### Biaxial strain in the (0001) plane as a means of setting the in-plane stress of MgTe (wurtzite)

The question addressed here is what biaxial strain in the (0001) plane gives MgTe (wurtzite) an in-plane stress of 1.4 GPa, within 0.1 GPa. It is answered by a sequence of PBE calculations in GPAW. Calculations are available only at the following settings: -2.4, -1.2, +1.2 and +2.4 %.

A first calculation at −2.4 % returns −1.5 GPa. So far the result is too low. It is known that more stretching needs more tensile stress. The search therefore moves to −1.2 %, which yields −0.7 GPa.

From the last two runs, a linear estimate puts the target at about +1.9 %. Of the settings available, +2.4 % lies closest, and there the result is 1.4 GPa. The result is within the tolerance, so no further run is needed. In total, three runs were made.

Each of the preceding runs appears below, listed in the order of calculation.

| strain (%) | in-plane stress (GPa) |
|---|---|
| −2.4 | −1.5 |
| −1.2 | −0.7 |
| 2.4 | 1.4 |